I searched for the uniaxial strain along z that gave CoSi (P2_13) a pressure of 3.6 GPa within 0.9 GPa, calculating each setting with PBE in the unnamed plane-wave code. Only the settings -4.59, -1.66, -0.58 and +2.59 % were available for runs, so I could not check anything in between.

The first run, at +2.59 %, gave -5.1 GPa.

The result so far was too low, and stretching a crystal lowers the pressure in it. That pointed to -1.66 % as the next setting, which gave 3.9 GPa.

That was within the tolerance of the target, so the search stopped there.